**Finding the strain along [001] under uniaxial stress at which ScVSi2 (Pmc2_1) reaches a given density of states near the Fermi level**

To find the strain along [001] under uniaxial stress that gives ScVSi2 (Pmc2_1) a density of states near the Fermi level of 0.462 states/eV per atom within 0.004 states/eV per atom, I ran PBE calculations in VASP. Settings other than 0, +1.5, +3 and +4.5 % cannot be run.

At 0 %, the first run gives 0.374 states/eV per atom.

With the first run at the limit of the range giving a value that was too low, every remaining setting lies on one side of it. Next in line was +1.5 %, which gave 0.397 states/eV per atom.

Drawing a straight line through the last two results puts the target near +5.7 %. I ran the nearest setting, +4.5 %, and got 0.462 states/eV per atom.

The result is within the tolerance. The search is finished after three runs.